At which thickness of a film with (10-11) faces does the mean nearest-neighbour distance of Ni2Pt (P-3m1) reach 2.38 Å, within 0.01 Å? I answer this question with calculations using PBEsol in VASP 6.6.1. The available data are limited to the settings 4.3, 6.4, 8.5 and 10.7 Å.

The first run, at 6.4 Å, gives 2.41 Å.

The result exceeds the target. To learn which way to proceed, I ran a second calculation at 4.3 Å, with the result 2.38 Å.

This meets the target of 2.38 Å within the tolerance, which concludes the search.